Exercise: search 9 crystals that contain gallium for a formation energy of -0.3384 eV/atom. The tolerance is 0.0400 eV/atom. We calculate one candidate at a time with MACE-MPA-0 in MACE. Before starting, we collect the volume per atom of each candidate. These results come from earlier calculations and appear in the table below.

| candidate | structure | volume per atom (Å³) |
|---|---|---|
| GaPd4Ge | P-6m2 | 15.24 |
| AlGa2In2As5 | Cm | 25.91 |
| Ga7AsP6 | Imm2 | 21.25 |
| Th2GaH4 | I4/mcm | 13.42 |
| GaIn3Cu4O8 | P2/m | 13.62 |
| YSc2GaN4 | C2/m | 12.19 |
| AlGaAsP | R3m | 22.09 |
| ScGaSi2O7 | C2 | 11.21 |
| Ga5As4P | Cm | 23.04 |

For crystals that contain gallium, earlier results link the volume per atom to the formation energy. A larger volume per atom mostly comes with a higher formation energy. The search follows this trend.

A first calculation for Th2GaH4 yields a formation energy of -0.5752 eV/atom. The last result lies below the target. We pick GaPd4Ge, since its volume per atom of 15.24 Å³ is larger. Its result is -0.5122 eV/atom. We draw a straight line through the last two results. It reaches the target near a volume per atom of 20.26 Å³. The closest candidate left is Ga7AsP6 (21.25 Å³), which gives -0.4211 eV/atom. Too low. Next comes Ga5As4P, with a larger volume per atom of 23.04 Å³. It yields -0.3673 eV/atom. The result for Ga5As4P, -0.3673 eV/atom, meets the target of -0.3384 eV/atom. The search took four runs.